Using VASP 6.6.1 with PBE, we calculate the volume per atom of 10 crystals that contain magnesium one at a time until one comes within 0.700 Å³ of 8.999 Å³. The mean atomic mass is already known for each candidate and is listed below.

\begin{tabular}{lrr}
\hline
candidate & structure & mean atomic mass (u) \\
\hline
MgCo2CuN & P4/mmm & 44 \\
MgCdSiGeO6 & R3 & 33 \\
MgSnO3 & R32 & 38 \\
MgZn3Te4 & P3m1 & 91 \\
MgZn5O6 & P-3m1 & 37 \\
MgTe & rock salt & 76 \\
Mg2TiB6 & Cmmm & 18 \\
Mg3Cd3TeSe2S3 & P31m & 66 \\
MgZnB4C4 & P2/m & 18 \\
MgNb2O6 & Cmmm & 34 \\
\hline
\end{tabular}

Earlier work on crystals that contain magnesium suggests a helpful rule for them: where the mean atomic mass is higher, the volume per atom is mostly larger as well. This guides the choice.

The first candidate is MgSnO3, with a volume per atom of 11.668 Å³. Since the result is above the target, the next candidate should have a lower mean atomic mass. We pick MgCdSiGeO6 (33 u), which gives 10.383 Å³. Too high, so a lower mean atomic mass is called for. The next choice is Mg2TiB6, at 18 u, and it yields 9.170 Å³. This is the crystal we were looking for, so the search stops here.